The question is which strain along the line at right angles to a shortest lattice vector under uniaxial stress brings the minimum direct gap of ZrSe2 (single layer) to 1.31 eV within 0.02 eV. It is answered by runs with r2SCAN in GPAW 26.7.0. The structures were relaxed with PBEsol before these calculations. The available settings are limited to 0, +1.5, +3 and +6 %.

The first run is at 0 % and gives 1.41 eV.

The first run used an end setting. Its result is too high. So the remaining candidates all lie on one side. The run at +1.5 % comes next. It yields 1.30 eV.

This matches the target of 1.31 eV within the tolerance. The search stops here.

An exact value of 1.31 eV would lie at about +1.36 %, by interpolation between the runs.